Crystals of three elements: screening for a target minimum direct gap

Of 10 crystals of three elements, the one whose minimum direct gap equals 1.7 eV to within 0.2 eV is to be identified. Calculations are done singly, with PBE0@PBE using GPAW. Structural relaxation was carried out separately, with PBE, before the present calculations. As a guide, the mean atomic mass of each candidate is tabulated below.

| candidate | structure | mean atomic mass (u) |
|---|---|---|
| CdHgS2 | R3m | 94.28 |
| CaPbTe2 | P4/mmm | 125.62 |
| Ga3InP4 | Cm | 55.99 |
| Rb2PtF6 | P-3m1 | 53.33 |
| MgZn5O6 | Cm | 37.27 |
| MgZnF4 | P-42_1m | 27.61 |
| MgPbO3 | R3c | 55.90 |
| Zn3BeTe4 | Cm | 89.44 |
| LaAlO3 | I4/mcm | 42.78 |
| SiSnC2 | P6_3mc | 42.70 |

Among crystals of three elements, a higher mean atomic mass has in earlier results mostly gone with a smaller minimum direct gap, and the selection is made accordingly.

First, LaAlO3 was calculated, giving 6.1 eV.

Too high. Following the rule of thumb, CdHgS2 was chosen next for its higher mean atomic mass of 94.28 u, and it gave 1.6 eV.

The result matches the target of 1.7 eV, so this is the crystal that was looked for. The search took two runs.